**How the pressure sets the density of SnO2 (rutile)**

Calculations with LDA, run in Quantum ESPRESSO, are used to find the pressure that brings the density of SnO2 (rutile) to 7.152 g/cm³, allowing 0.020 g/cm³ either way. The calculations can only be run at a fixed set of settings, however: 0, 4, 8 and 12 GPa.

The first run, at 8 GPa, gives 7.280 g/cm³.

At this point the value is too high. It is well established that pressure raises the density, so 0 GPa is the sensible next step. It gives 7.024 g/cm³.

Drawing a straight line through the two most recent results puts the target near 4.0 GPa. We run at 4 GPa, the closest setting on offer, and get 7.157 g/cm³.

This falls within the tolerance of the target, and the search ends after three runs.